### Which strain along [010] under uniaxial stress gives FeTeSe (Pmn2_1) the density we want

Using PBEsol in VASP, we look for the strain along [010] under uniaxial stress at which FeTeSe (Pmn2_1) reaches a density of 8.08 g/cm³, allowing 0.01 g/cm³ either way. The available settings are -1.5, -0.75, 0, +0.75 and +1.5 %, and no others can be run.

At -0.75 %, the first calculation gives 8.05 g/cm³. Given that stretching a crystal usually lowers its density, and with the last value too low, the search moves on to -1.5 %. That run gives 8.08 g/cm³. This falls inside the tolerance, so the search is finished.